# Shear strain between [110] and [001] needed to reach a target maximum atomic spin moment for HfTiCrN3 (I4mm)

Using CP2K with PBE, we look for the shear strain between [110] and [001] at which the maximum atomic spin moment of HfTiCrN3 (I4mm) comes to 2.657 μB, to within 0.005 μB. Runs are possible only at 0, +2.25, +4.5 and +6.75 %.

First run: 0 %, giving 2.681 μB. Starting from an extreme setting gave a value that was too high. That leaves settings on one side only, and +2.25 % comes next, with a result of 2.672 μB. Following a straight line through the last two runs leads to about +6.0 %. At +6.75 %, nearest to that, the result is 2.601 μB. Bracketed by +2.25 % and +6.75 %, the target calls for a run at +4.5 %, which gives 2.645 μB. Closest to the target of 2.657 μB is +4.5 %, at 2.645 μB, but it still lies outside the tolerance, as does the other neighbouring setting. The two settings, +2.25 % and +4.5 %, bracket the target. A straight line between their results meets it at about +3.5 %.

The table gives every run in order of execution.

```
strain (%)  max. spin moment of an atom (μB)
0                                      2.681
2.25                                   2.672
6.75                                   2.601
4.5                                    2.645
```